Searching crystals of space group P2_13 for a chosen density of states near the Fermi level

The task is to find, among 10 crystals of space group P2_13, one with a density of states near the Fermi level of 0.73 states/eV per atom, give or take 0.03 states/eV per atom. Each candidate is calculated in turn with PBEsol in GPAW.

Earlier calculations already give the mean nearest-neighbour distance of each candidate. The table below lists them.

```
candidate  mean nearest-neighbour distance (Å)
PtGe                                      2.57
AlFe                                      2.37
CrSi                                      2.29
MnGe                                      2.39
MoSi                                      2.43
HfSn                                      2.91
WGe                                       2.49
GaPt                                      2.59
MnGa                                      2.45
MoGe                                      2.48
```

Earlier results for crystals of space group P2_13 show a pattern. Those with a larger mean nearest-neighbour distance mostly have a lower density of states near the Fermi level. That helps steer the search.

The search opens with AlFe. Its density of states near the Fermi level is 0.99 states/eV per atom.

That is too high, so the next candidate should have a larger mean nearest-neighbour distance. The choice is PtGe, whose mean nearest-neighbour distance is 2.57 Å. It gives 0.31 states/eV per atom.

Drawing a straight line through the last two results suggests a mean nearest-neighbour distance of about 2.45 Å. Next is MnGa, which comes nearest with 2.45 Å. It returns 0.88 states/eV per atom.

A straight line through the last two results puts the target at a mean nearest-neighbour distance of about 2.48 Å. Of the candidates left, MoGe comes nearest, at 2.48 Å. It gives 0.73 states/eV per atom.

The result falls within the tolerance. This is the crystal the search set out to find.